The aim is to find the biaxial strain in the (001) plane at which the volume per atom of ZrSnPb2O6 (Pmm2) reaches 14.66 Å³, within 0.01 Å³. This is determined from PBE calculations in VASP 6.6.1. Results can be obtained for -1, -0.5, 0, +0.5 and +1 %, and for no setting in between or beyond.

The search begins at +0.5 %, which gives 14.69 Å³.

The next run uses -0.5 % and gives 14.55 Å³. It was chosen because the value so far is too high and stretching a crystal usually gives it more volume.

The target lies between the results at -0.5 % and +0.5 %, so the next run is at 0 %. It gives 14.62 Å³.

The target of 14.66 Å³ lies between the results for the neighbouring settings 0 % and +0.5 %. Neither result is within the tolerance, so the search ends without a match. The closest is +0.5 % at 14.69 Å³, and linear interpolation places the target near +0.29 %.